To find the share of Zn replaced by Cd that gives HgZnTe2 (Cm) a density of 6.940 g/cm³ (within 0.005 g/cm³), I ran GPAW with PBEsol at several settings. The calculations can only be done at 0, 33.3, 66.7 and 100 %, so those are the values to pick from.

I began with a run at 100 %. It came out at 6.896 g/cm³.

My first run was at an end of the range. The value came out too low. That leaves settings on one side only, so I moved to 66.7 %. It gives 6.937 g/cm³. This lies within the tolerance of the target. The search took two runs.